## Finding the biaxial strain in the (0001) plane that gives HfNCl (R-3m) the wanted density

This search concerns HfNCl (R-3m). We want the biaxial strain in the (0001) plane at which its density is 7.442 g/cm³, within 0.007 g/cm³. All runs use PBE+D3(BJ) in VASP. Only the settings 0, +0.5, +1 and +1.5 % can be used for the runs.

Run 1 is at 0 %. We get 7.490 g/cm³. With +0.5 % we get 7.443 g/cm³. We chose this setting because the last value was too high and stretching a crystal usually lowers its density. This lies within the tolerance. The search took two runs.